Task: find the thickness of a film with (001) faces at which the density of states near the Fermi level of WSi2 (I4/mmm) reaches 0.346 states/eV per atom, within 0.040 states/eV per atom. Calculations use PBEsol in VASP. Calculations are restricted to the settings 3.9, 7.8, 11.7 and 15.6 Å.

At 7.8 Å, the first calculation yields 0.612 states/eV per atom.

This is too high, and the direction is not yet known. A second run at 15.6 Å gives 0.363 states/eV per atom. The search ends here, since the result is close enough to the target. Total: two runs.